Finding the strain along [001] under uniaxial stress that gives Fe (bcc) the wanted density

Calculations with PBEsol in VASP 6.6.1 were used to determine the strain along [001] under uniaxial stress for which Fe (bcc) reaches a density of 8.60 g/cm³, within 0.01 g/cm³. The available runs are restricted to -3.6, -2.4, -1.2 and 0 %, and intermediate settings were not computed.

We started at 0 %, which gives 8.57 g/cm³. The value so far is too low, and since stretching a crystal usually lowers its density, the next run moved to -1.2 %, which gave 8.60 g/cm³. This is within the tolerance, which ends the search after two runs.